# Strain along [100] under uniaxial stress required for a given minimum direct gap in TiSi2O6 (C222)

Calculations with PBEsol in Quantum ESPRESSO 7.5 locate the strain along [100] under uniaxial stress that brings the minimum direct gap of TiSi2O6 (C222) to 4.316 eV, within 0.003 eV. Results are available solely for -2, -1, 0, +1 and +2 %.

A first calculation at 0 % yields 4.295 eV.
To learn which way raises the value, which is too low, a second run at -1 % follows, with 4.267 eV.
A linear estimate places the target at about +0.8 %. The run at the nearest setting, +1 %, yields 4.318 eV.
This meets the target within the tolerance and concludes the search.